Searching crystals of three elements for a wanted Young's modulus

I looked for a Young's modulus of 120.0 GPa, within 10.0 GPa, among 14 crystals of three elements. Each candidate was calculated in turn, using PBEsol in VASP 6.6.1.

From earlier calculations, the candidates have the following volumes per atom.

\begin{tabular}{lrr}
\hline
candidate & structure & volume per atom (Å³) \\
\hline
Zn2SeS & R3m & 20.790 \\
Na2MgF4 & I4/mmm & 12.556 \\
Li2SeO4 & Cmcm & 10.858 \\
SrPdO2 & P4/mmm & 13.847 \\
LuScO3 & P-3m1 & 11.527 \\
MgZn2Se3 & P3m1 & 23.617 \\
InNiSb2 & P-4m2 & 27.374 \\
YScN2 & P4/nmm & 12.846 \\
MgNi3O4 & Pm-3m & 8.835 \\
Cu2AgRh & P4/mmm & 13.181 \\
Li2AgSn & F-43m & 17.015 \\
GaIn3H12 & R-3m & 15.546 \\
TiNb2C3 & Immm & 10.657 \\
SiCO4 & I4\_1md & 9.505 \\
\hline
\end{tabular}

Among crystals of three elements, a larger volume per atom mostly goes with a lower Young's modulus. That guides the choice here.

The first run was for SiCO4. It gave a Young's modulus of 179.2 GPa. The result was above the target. So I went to a larger volume per atom and chose LuScO3 (11.527 Å³). That gave 120.3 GPa. That matches 120.0 GPa within the tolerance. This is the one. It took two runs.